Using GPAW with PBE0@PBE, we search for the biaxial strain in the (0001) plane at which Ga2In2Se3S (P3m1) has a minimum direct gap of 2.19 eV, to within 0.04 eV. All calculations start from structures relaxed earlier with PBE+D3(BJ). Runs can be done at -2, -1, 0 and +1 %, but not at any setting in between or beyond.

Our starting point is 0 %, which gives 1.70 eV. The value is below the target, but one run alone cannot tell us which way to move. A second run at -2 % gives 2.19 eV. This result is close enough, so no further runs are needed.